Picking a crystal with a set elastic constant C33 from crystals of three elements

The aim is to find, among 16 crystals of three elements, a crystal with an elastic constant C33 of 157.25 GPa within 10.00 GPa. Candidates are calculated one after another with SevenNet-l3i5 in SevenNet.

Earlier calculations give the volume per atom for every candidate, as shown in the table.

| candidate | structure | volume per atom (Å³) |
|---|---|---|
| Hf3NbS8 | I-42m | 20.3 |
| LiTi2O3 | P-3m1 | 9.5 |
| ZnSiN2 | R3m | 10.7 |
| Ta4CrC5 | R-3m | 10.8 |
| InNi3Sn2 | P6/mmm | 17.6 |
| FeNi3Si4 | R3 | 11.3 |
| ZrCoP | P-62m | 14.3 |
| Ni9PdPt2 | P4/mmm | 12.2 |
| Al7Co4Rh3 | P3m1 | 13.9 |
| Nb5C2N3 | R-3m | 11.2 |
| Cu3AuSn4 | P-3m1 | 20.3 |
| Co2RuMo | P4/mmm | 12.5 |
| Ta2Co9W | P-3m1 | 11.9 |
| Cd4SeS3 | P3m1 | 27.1 |
| Ga2SbAs | P3m1 | 26.7 |
| KTlCl2 | P-3m1 | 34.0 |

Within crystals of three elements, those with a larger volume per atom have mostly shown a lower elastic constant C33 in earlier results, and this guides the search.

The search begins with Nb5C2N3. Its elastic constant C33 is 393.41 GPa.

Too high. A larger volume per atom should help, so Ga2SbAs (26.7 Å³) comes next and yields 85.05 GPa.

The result lies below the target. The next candidate therefore has a smaller volume per atom: Hf3NbS8, at 20.3 Å³, which gives 150.72 GPa.

This crystal meets the target within the tolerance, which ends the search after three runs.